Crystals of four elements: selection by band gap

The aim was to find which of 8 crystals of four elements had a band gap of 5.93 eV, within 0.20 eV. The band gap was calculated with MN12-SX in VASP for one candidate at a time. The calculations used structures that had previously been relaxed with HSE06.

Values of the mean atomic mass, already known for every candidate, are given in the table below.

```
candidate   structure  mean atomic mass (u)
Sc3Al3WO12         R3                 31.14
Mg2GaAgS4       I-42m                 44.31
LaYSi2O7         C2/m                 36.00
Zn3SiGe2P6         C2                 46.28
Cu4SiGeS6          P1                 45.60
Mg2InAgS4       I-42m                 49.94
LaYSi2O7           C2                 36.00
Sc3Ga3WO12         R3                 37.89
```

Earlier work on crystals of four elements had shown a general tendency for a higher mean atomic mass to accompany a smaller band gap, and the search followed this tendency.

Starting with Mg2InAgS4, the calculation gave 2.66 eV. As the value fell short of the target, the next candidate was Sc3Ga3WO12, whose mean atomic mass was lower at 37.89 u. The result was 5.19 eV. To raise the result, a candidate with a lower mean atomic mass was selected, namely LaYSi2O7 (C2/m) (36.00 u). It gave 6.00 eV. At 6.00 eV, the result for LaYSi2O7 (C2/m) met the target of 5.93 eV. In total, three runs had been made.